The question: which of 12 films that contain titanium has a density of states near the Fermi level of 0.63 states/eV per atom, within 0.03 states/eV per atom? The density of states near the Fermi level is calculated with PBE in Quantum ESPRESSO, for one candidate at a time.

Each candidate's mean nearest-neighbour distance is already known from earlier work. Here they are.

\begin{tabular}{lrrr}
\hline
candidate & crystal structure & film & mean nearest-neighbour distance (Å) \\
\hline
TiSi2(001) & Fddd & 4.3 Å & 2.478 \\
TiNiWMo(110) & F-43m & 4.4 Å & 2.493 \\
TiNbO4(001) & P2\_1/c & 10.2 Å & 1.913 \\
TiIrO4(010) & Cmmm & 6.5 Å & 1.918 \\
Ti2PBr(11-20) & P-6m2 & 10.0 Å & 2.468 \\
ZrTiNi2(010) & – & 10 Å, Ti at the surface & 2.550 \\
TiAl2Cu(100) & Imm2 & 4.1 Å & 2.623 \\
Hf2Ti2CN(010) & Cmmm & 7.6 Å & 2.154 \\
TiSi(100) & Cmmm & 5.5 Å & 2.647 \\
TiMoSi4(110) & F222 & 6.1 Å & 2.448 \\
Ti2SiGe(100) & C2/m & 6.6 Å & 2.634 \\
Hf3TiNb2N6(100) & C2/m & 13.4 Å & 2.176 \\
\hline
\end{tabular}

Earlier work on films that contain titanium helps here. In those crystals, the density of states near the Fermi level mostly rises as the mean nearest-neighbour distance rises. So we pick candidates accordingly. ZrTiNi2(010) comes first. Its density of states near the Fermi level is 1.24 states/eV per atom. Too high. The next candidate should have a smaller mean nearest-neighbour distance. We take TiNbO4(001) (1.913 Å), which gives 0.40 states/eV per atom. The last two results, joined by a straight line, point to a mean nearest-neighbour distance of roughly 2.087 Å. Next: Hf2Ti2CN(010) (2.154 Å), result 1.02 states/eV per atom. A straight line through the last two results puts the target at a mean nearest-neighbour distance of about 2.002 Å. Of the candidates left, TiIrO4(010) comes nearest, at 1.918 Å, and it gave 0.65 states/eV per atom. The search ends here. This crystal is the one.